The task is to find the strain along [001] under uniaxial stress at which Ba2TiSnO6 (P4/mmm) has a minimum direct gap of 2.52 eV, to within 0.01 eV. The calculations use PBE in Quantum ESPRESSO. The available settings are 0, +1, +2 and +3 %, and no others can be used for a run.

Our first calculation is at +1 %. It gives 2.58 eV.

The value is above the target, but one run does not show the direction. So we try +2 %, which gives 2.52 eV. With 2.52 eV at +2 %, we are within range of 2.52 eV, and the search ends after two runs.